The task is to find the share of Sn replaced by Ge that brings the lattice parameter b of SnO2 (Pbcn) to 5.765 Å. A deviation of up to 0.020 Å is accepted. We use PBEsol in VASP 6.6.1. Only the settings 0, 25, 50, 75 and 100 % are available for runs.

First, a run at 50 %. It gives 5.551 Å. The value is too low. A single run gives no direction, so we try 75 %. The result is 5.444 Å.

By a linear estimate from the last two runs, the target lies near 0 %. The closest setting is 0 %. Its result is 5.757 Å. This is within the tolerance, and the search ends.

Each run is listed in the table below, in sequence.

```json
[
  {"share replaced (%)": 50, "b (Å)": 5.551},
  {"share replaced (%)": 75, "b (Å)": 5.444},
  {"share replaced (%)": 0, "b (Å)": 5.757}
]
```